To find which of 11 crystals that contain gallium has a minimum direct gap within 0.09 eV of 3.41 eV, I calculated the candidates in turn with r2SCAN, using GPAW. The structures themselves come from an earlier relaxation with PBEsol.

These are the candidates, each with its known mean atomic mass:

```
candidate           mean atomic mass (u)
Al2GaInO6 (P-3m1)                   33.5
AlGa2P3 (P6_3mc)                    43.2
Al2GaSbAs2 (I-4m2)                  65.9
Ca2GaAgTe4 (I-42m)                  96.0
AlGa5Sb6 (Pm)                       92.2
GaInCu2Se4 (I-4)                    78.4
AlGa2Sb2As (P3m1)                   80.8
ScGaN2 (P3m1)                       35.7
GaIn2BN4 (Pm)                       45.8
LuGa3O6 (Cm)                        48.0
Al2GaAs2P (Cm)                      50.8
```

Among crystals that contain gallium, a higher mean atomic mass has mostly gone with a smaller minimum direct gap in earlier results. I let that steer which candidate to try.

For AlGa2Sb2As, my first calculation, I got 0.66 eV. As the last result was too low, the search moved to a lower mean atomic mass and took Al2GaInO6 (33.5 u), giving 3.47 eV. So this is the crystal I was looking for, and I stopped after two runs.